## Finding a crystal with a set density among crystals of space group R3m that contain sulfur

Among 8 crystals of space group R3m that contain sulfur, we look for one with a density of 8.205 g/cm³, within 0.100 g/cm³. The density is calculated with r2SCAN+D3(BJ) in VASP for one candidate after another. The following table gives the mean atomic mass of all candidates, known before the search begins.

| candidate | mean atomic mass (u) |
|---|---|
| Ta3NbS8 | 74.35 |
| GaIn3Se2S2 | 79.53 |
| In2SeS | 85.17 |
| PtSeS | 102.04 |
| HfSeS | 96.51 |
| ZrSeS | 67.42 |
| SnSeS | 76.58 |
| TiSeS | 52.97 |

Earlier results for crystals of space group R3m that contain sulfur show that those with a higher mean atomic mass mostly have a higher density. We use this to guide the choice.

1. Our first candidate, Ta3NbS8, has a density of 6.347 g/cm³.
2. The result is below the target. We therefore try HfSeS, with a higher mean atomic mass of 96.51 u, and obtain 6.815 g/cm³.
3. We fall short of the target, so the next candidate is PtSeS, with a higher mean atomic mass of 102.04 u. Its result is 8.319 g/cm³.

With three runs completed, the search has found nothing, and it is worth seeing why it stops. The rule guiding the search, applied to the results so far, calls for a mean atomic mass between 96.51 u and 102.04 u when aiming at 8.205 g/cm³. No untried candidate falls between those values. The closest we came was 8.319 g/cm³, for PtSeS.